The aim was to find the biaxial strain in the (0001) plane at which AlGa2InSe4 (P3m1) attained a minimum direct gap of 1.019 eV within 0.040 eV. Calculations were performed with r2SCAN+D4 in VASP 6.6.1. All calculations used structures previously relaxed with PBE+D3(BJ). Only the settings -2, -1, 0, +1 and +2 % were available for the calculations.

The starting point was −1 %, with a result of 1.565 eV. The result exceeded the target. Since one run could not indicate the direction, a further run followed at 0 %, which gave 1.337 eV.

A linear estimate based on the last two runs gave about +1.4 %, and the next calculation was made at the nearest setting, +1 %. It gave 1.112 eV. Since the last change was in the correct direction but too small, we continued to +2 % and obtained 0.895 eV. No setting satisfied the tolerance. The target of 1.019 eV fell between the results for +1 % and +2 %, which are neighbours among the available settings. +1 % gave the nearest value, 1.112 eV. A straight-line interpolation between the two results reached the target at about +1.4 %.